Using UPET 0.3.1 with PET-OMat-S, we determined which biaxial strain in the (001) plane brings the volume per atom of Ba2IrO4 (I4/mmm) to 16.344 Å³, allowing a deviation of 0.030 Å³. Runs are available at -1, 0, +1 and +2 % and at no other settings.

The first run, at +1 %, gives 16.120 Å³. The value obtained so far is too low. Since stretching a crystal usually gives it more volume, the next run was made at +2 %, which gives 16.325 Å³. With the target of 16.344 Å³ now matched within the tolerance, the search ends after two runs.